This section looks at the density of SiC (wurtzite). We look for the pressure where it equals 3.477 g/cm³, within 0.010 g/cm³. All runs use PBEsol in Quantum ESPRESSO. The runs are limited to 0, 5, 10, 15 and 20 GPa.

The first result, at 0 GPa, is 3.221 g/cm³. The result was too low, so the setting had to change. From physics, pressure raises the density. This points to 10 GPa, which gave 3.357 g/cm³. A straight line through the last two runs reaches the target at about 18.8 GPa. The nearest setting we can use is 20 GPa. It gives 3.480 g/cm³. This is within the tolerance, and the search is finished.

The table below lists all runs in the order they were made.

```
pressure (GPa),density (g/cm³)
0,3.221
10,3.357
20,3.480
```